The question is which of 9 crystals that contain aluminium reaches a minimum direct gap of 5.44 eV, within 0.09 eV. We answer it by calculating one candidate after the other with r2SCAN in VASP.

Earlier calculations have already provided the volume per atom for all candidates. They are collected in the following table.

\begin{tabular}{lrr}
\hline
candidate & structure & volume per atom (Å³) \\
\hline
La2AlBiO6 & C2/m & 13.75 \\
AlAuPt2F12 & P-1 & 13.13 \\
Al2GaP2N & Imm2 & 16.76 \\
La3AlO6 & Amm2 & 14.68 \\
ZrAl2O5 & Cmcm & 11.14 \\
AlGa3TlP5 & R3m & 21.60 \\
AlIn4N5 & I4/mmm & 11.92 \\
Al2Ga2InN5 & Cm & 11.72 \\
Al4GaAs3N2 & I-4m2 & 17.16 \\
\hline
\end{tabular}

Earlier results for crystals that contain aluminium show that those with a larger volume per atom mostly have a smaller minimum direct gap. We use this to guide the choice. The first candidate is La2AlBiO6, and its minimum direct gap comes out as 3.37 eV. The value lies below the target. Moving to a smaller volume per atom, we calculate ZrAl2O5, whose volume per atom is 11.14 Å³, and get 5.47 eV. That is close enough to the target of 5.44 eV, so this crystal is our answer.